Using PBE in Quantum ESPRESSO 7.5, we searched for the thickness of a film with (10-10) faces at which the work function of RuMoP (P-62m) equalled 4.096 eV within 0.006 eV. The available settings were 5.2, 10.5, 15.7 and 21 Å, and no calculations were made between or beyond them.

We began at 15.7 Å and obtained 4.082 eV. Too low, but one run alone did not reveal which way to move. A run at 21 Å followed and gave 4.073 eV. Since the last step had gone the wrong way, we tried 10.5 Å instead, which gave 4.097 eV. This was within the tolerance of the target, and the search ended after three runs.